To find the strain along [11-20] under uniaxial stress at which HfS2 (CdI2 type) has a band gap of 1.789 eV (within 0.005 eV), I ran a series of G0W0@PBE calculations in ABINIT 10.8.3. These values refer to structures relaxed beforehand with PBE+D3(BJ). Calculations can only be run at the following settings: -1, 0, +1 and +2 %.

At -1 %, the calculation gives 1.725 eV. An extreme setting was used first, and the value it produced is too low. The remaining options are all on one side, so the next run is at 0 %, with the result 1.791 eV. This lies within the tolerance, so the search ends here. An interpolation between the runs places 1.789 eV itself near -0.03 %.